Which of the crystals of the CsCl type has the wanted lattice parameter a?

We search 11 crystals of the CsCl type for a lattice parameter a of 3.3043 Å, within 0.0400 Å, using PBE calculations in VASP, one candidate after another.

The following table gives the mean atomic mass, which is known in advance for all candidates:

<table>
<tr><th>candidate</th><th>mean atomic mass (u)</th></tr>
<tr><td>HgTe</td><td>164</td></tr>
<tr><td>BN</td><td>12</td></tr>
<tr><td>InAg</td><td>111</td></tr>
<tr><td>BAs</td><td>43</td></tr>
<tr><td>PbO</td><td>112</td></tr>
<tr><td>KBr</td><td>60</td></tr>
<tr><td>BP</td><td>21</td></tr>
<tr><td>OsTe</td><td>159</td></tr>
<tr><td>GdN</td><td>86</td></tr>
<tr><td>GeN</td><td>43</td></tr>
<tr><td>TiBr</td><td>64</td></tr>
</table>

The choice is guided by earlier results for crystals of the CsCl type, where a larger lattice parameter a is mostly found together with a higher mean atomic mass.

Starting with GeN, the result is 2.8153 Å. Since the result is too low, we pick a crystal with a higher mean atomic mass, namely GdN (86 u), and get 3.0358 Å. With the value below the target, PbO is chosen for its higher mean atomic mass of 112 u. It yields 3.2133 Å. That is too low, so the next candidate should have a higher mean atomic mass: OsTe, with 159 u. It gives 3.3299 Å. That is within the tolerance, so this crystal is the answer, found after four runs.